We seek, among 10 crystals that contain cadmium, one with a minimum direct gap of 3.13 eV (tolerance 0.10 eV). Candidates are calculated one by one with PBEsol+D3(BJ) in GPAW 26.7.0. Before these calculations, the structures were relaxed with PBE.

The candidates are listed below with their mean atomic mass, which is known beforehand.

| candidate | structure | mean atomic mass (u) |
|---|---|---|
| CdSnF6 | R-3 | 43.14 |
| CdZnS2 | R3m | 60.48 |
| Sr3CdF8 | Pm-3m | 43.94 |
| CdF2 | fluorite | 50.14 |
| MgZnCd2Te4 | Cm | 103.11 |
| Mg3Zn2CdO6 | Cm | 34.34 |
| Mg3Cd3Te5Se | P3m1 | 93.93 |
| MgAl4CdO8 | F-43m | 26.62 |
| Cd3TeSeS | Imm2 | 95.98 |
| Zn3CdO4 | Cm | 46.57 |

In earlier results for crystals that contain cadmium, the mean atomic mass and minimum direct gap mostly move in opposite directions, a higher mean atomic mass going with a smaller minimum direct gap. This shapes the choice.

We begin with CdSnF6, which gives 3.77 eV. The result is too high, so a crystal with a higher mean atomic mass comes next: CdF2, with a mean atomic mass of 50.14 u. It gives 3.24 eV. Since the value exceeds the target, we choose a higher mean atomic mass: Mg3Cd3Te5Se (93.93 u), which gives 1.03 eV. The result is too low, so a crystal with a lower mean atomic mass comes next: CdZnS2, with a mean atomic mass of 60.48 u. It gives 1.12 eV. Result: no crystal found. On the evidence so far and the rule behind the search, the mean atomic mass of the crystal sought is expected to lie between 50.14 u and 60.48 u. The remaining candidates all fall outside this range. For reference, the closest value was 3.24 eV, obtained for CdF2.